The question is at which share of Br replaced by Cl the mean nearest-neighbour distance of K2PdBr4 (P4/mmm) comes to 2.7048 Å, within 0.0070 Å. It is settled by PBEsol calculations run in VASP. Possible settings: 0, 25, 75 and 100 % only.

The first run, at 25 %, gives 2.6190 Å. Too low. With one point the direction is unknown, so the next run is at 0 %, giving 2.7015 Å. This is within the tolerance, so the search ends.